### Cd4Te2SeS (Pm): finding the strain along [010] under uniaxial stress that gives a chosen volume per atom

The question is which strain along [010] under uniaxial stress gives Cd4Te2SeS (Pm) a volume per atom of 31.05 Å³, to within 0.01 Å³. I answered it with PET-MAD-S 1.6 calculations in UPET. Runs are only available at -0.5, 0, +0.5 and +1 %.

First run at 0 %, result 31.02 Å³. So far the result is too low. Because stretching a crystal usually gives it more volume, the setting moves to +0.5 %, which gives 31.05 Å³. Close enough to 31.05 Å³, so that ends the search after two runs.